# Search over strain along [110] under uniaxial stress for a chosen uniaxial stress of Ca3Ga2Cl2O5 (I4/mmm)

The target is a uniaxial stress of -2.078 GPa for Ca3Ga2Cl2O5 (I4/mmm), with a tolerance of 0.400 GPa. The setting varied is the strain along [110] under uniaxial stress. Each run uses PBE+D3(BJ) in VASP. Calculations are available only at -2, -1, +1 and +2 %.

Run 1 is at +1 % and gives 1.995 GPa. A result that is too high calls for a change of setting. The change is chosen because more stretching needs more tensile stress. -1 % is taken next. It yields -2.074 GPa. The result matches the target of -2.078 GPa within the tolerance. No further run is needed.